The question addressed here is which of 12 crystals that contain indium reaches a minimum direct gap of 0.40 eV, allowing a deviation of 0.10 eV. Candidates were calculated singly with r2SCAN in the unnamed code. The volume per atom of each candidate is known from earlier calculations and is listed in the table below.

<table>
<tr><th>candidate</th><th>structure</th><th>volume per atom (Å³)</th></tr>
<tr><td>Al2InN3</td><td>P-3m1</td><td>9.69</td></tr>
<tr><td>GaIn3Te4</td><td>I-42m</td><td>32.17</td></tr>
<tr><td>Cs2InTlF6</td><td>Fm-3m</td><td>21.14</td></tr>
<tr><td>ScAl2InO6</td><td>P-3m1</td><td>10.61</td></tr>
<tr><td>AlGa2In2Sb5</td><td>I-4m2</td><td>31.41</td></tr>
<tr><td>In2S3</td><td>R-3</td><td>23.11</td></tr>
<tr><td>Ga5InP6</td><td>P3m1</td><td>21.13</td></tr>
<tr><td>YSc2InN4</td><td>I-4m2</td><td>12.57</td></tr>
<tr><td>Al2InAsP2</td><td>P3m1</td><td>22.98</td></tr>
<tr><td>AlGa2InSb4</td><td>R3m</td><td>30.55</td></tr>
<tr><td>Al2InSb3</td><td>Imm2</td><td>31.21</td></tr>
<tr><td>Sc2GaIn2N5</td><td>R-3m</td><td>11.46</td></tr>
</table>

Among crystals that contain indium, a larger volume per atom has in earlier results mostly gone together with a smaller minimum direct gap, and the search makes use of this. The search begins with YSc2InN4, which gives 1.17 eV. The value lies above the target. Ga5InP6, whose volume per atom is larger at 21.13 Å³, is therefore calculated next and gives 1.27 eV. With Ga5InP6, the result departed from the target despite the rule of thumb. Other factors besides the volume per atom evidently play a part, and the search goes on. To lower the result, a candidate with a larger volume per atom is needed. In2S3, at 23.11 Å³, gives 1.15 eV. The next candidate is Al2InSb3, selected for its larger volume per atom of 31.21 Å³, since the previous value was too high. Its result is 1.29 eV. The result for Al2InSb3 does not follow the expected trend and moves away from the target. The volume per atom is therefore only a partial guide, and further candidates are considered. As the result exceeds the target, the search moves to a larger volume per atom. The next candidate, GaIn3Te4 (32.17 Å³), yields 0.17 eV. The next candidate is AlGa2In2Sb5, selected for its smaller volume per atom of 31.41 Å³, since the previous value was too low. Its result is 0.42 eV. Since the value is within the tolerance, this crystal is identified as the one sought, and no further candidates need to be examined.